## Setting the work function of TiC (rock salt) by adjusting the thickness of a film with (001) faces

The question here is at which thickness of a film with (001) faces the work function of TiC (rock salt) reaches 4.57 eV, to within 0.01 eV. We answer it with r2SCAN calculations in the unnamed plane-wave code. Any answer must be taken from the settings that can actually be run, which are 4.3, 8.6, 12.9 and 17.2 Å.

We start at 12.9 Å, which gives 4.55 eV. That falls short of the target. To find out which way to go, we add a run at 17.2 Å, and it gives 4.57 eV. That is within the tolerance, and the search is complete.